## Finding the biaxial strain in the (100) plane that gives SiGe (Imm2) a chosen density

We look for the biaxial strain in the (100) plane at which the density of SiGe (Imm2) reaches 3.956 g/cm³ within 0.009 g/cm³, and answer this with Tersoff calculations in LAMMPS. Calculations are possible at -2.25, -1.5, -0.75 and 0 % and at no intermediate or further settings.

Our first run uses 0 % and returns 3.930 g/cm³. So far the result is too low, and stretching a crystal usually lowers its density. The search therefore continues with -1.5 % and obtains 4.019 g/cm³. A linear estimate from the last two runs places the target near -0.44 %. We run at -0.75 %, the closest setting available, and obtain 3.974 g/cm³. Neither -0.75 % nor 0 % gives a result within the tolerance, although the target of 3.956 g/cm³ lies between them and no setting exists in between. The nearest result belongs to -0.75 %, with 3.974 g/cm³, and a straight line through both results meets the target at approximately -0.44 %.